**Finding the strain along [0001] under uniaxial stress that gives ZrTiGe2 (R-3m) a chosen volume per atom**

At which strain along [0001] under uniaxial stress does the volume per atom of ZrTiGe2 (R-3m) reach 18.989 Å³, within 0.004 Å³? We answer this with calculations using PBE in GPAW 26.7.0. The available settings are -1.6, -0.8, 0, +0.8 and +1.6 %. Values between them cannot be run.

The first setting tried is 0 %, which gives 18.968 Å³. The next run uses +1.6 % and gives 19.011 Å³. This choice follows from two facts: the value so far is too low, and stretching a crystal usually gives it more volume. A linear estimate from the last two runs puts the target near +0.78 %. We use the closest available setting, +0.8 %. It gives 18.990 Å³. This is within the tolerance, so the search ends.